Finding the biaxial strain in the (0001) plane that gives HfMn6Sn6 (P6/mmm) the wanted density

This search concerns HfMn6Sn6 (P6/mmm). We want the biaxial strain in the (0001) plane at which its density is 9.00 g/cm³, within 0.02 g/cm³. All runs use PET-OMat-S in UPET. The available settings are -1.5, -0.75, 0, +0.75 and +1.5 %. No other values can be used.

At 0 %, the first run gives 8.89 g/cm³. With −0.75 % we get 9.01 g/cm³. We chose this setting because the last value was too low and stretching a crystal usually lowers its density.

This is close enough to 9.00 g/cm³. We stop after two runs. An interpolation between the runs puts exactly 9.00 g/cm³ at about −0.688 %.